**How the strain along [0001] under uniaxial stress sets the mean nearest-neighbour distance of B2PN (R3m)**

Using GFN1-xTB in tblite, we will search for the strain along [0001] under uniaxial stress at which the mean nearest-neighbour distance of B2PN (R3m) comes to 1.7115 Å, allowing a deviation of 0.0007 Å. In this tutorial, the only settings we can run are 0, +0.8, +1.6 and +2.4 %.

At 0 %, the first run comes out at 1.6977 Å. So far the value is too low. Since stretching a crystal usually moves its atoms apart, the next setting should lie on the side this points to, so we try +1.6 %. It gives 1.7065 Å.

From the last two runs, a linear estimate puts the target at roughly +2.51 %. We take +2.4 %, the nearest available setting, and obtain 1.7111 Å. Since this lies within the tolerance, no further runs are needed.